### Share of O replaced by Cl as a means of setting the lattice parameter c of SiGe2SnO8 (C2/m)

Calculations with PBEsol in VASP are used to locate the share of O replaced by Cl at which the lattice parameter c of SiGe2SnO8 (C2/m) reaches 4.67 Å to within 0.02 Å. Runs are limited to 0, 4.17, 6.25 and 12.5 %, and no intermediate settings are available.

Starting at 12.5 %, we obtain 4.92 Å. At the extreme setting used first, the value was too high. Settings on one side are therefore the only ones left, and 6.25 % was tried next. It gave 4.66 Å. The result is within the tolerance of the target value, so no further runs are needed. Between the runs, the value 4.67 Å itself would correspond to roughly 6.49 %.